Finding the share of B replaced by C that gives LuYIr6B4 (P6/mmm) the wanted mean nearest-neighbour distance

For LuYIr6B4 (P6/mmm), we look for the share of B replaced by C at which the mean nearest-neighbour distance comes to 2.357 Å, allowing 0.002 Å either way. We use SevenNet-l3i5 in SevenNet 0.13.0 for each calculation. For this question, the runs are limited to 0, 25, 50, 75 and 100 %. Other settings cannot be computed here.

At 50 %, the first calculation gives 2.352 Å.

Too low. To see which way the value moves, we need a second run, this time at 75 %. It gives 2.348 Å.

If we draw a straight line through the last two results, it hits the target at about 19 %. We run the nearest available setting, 25 %, and get 2.356 Å.

We have hit the target of 2.357 Å closely enough, so no more runs are needed. In total the search took three runs.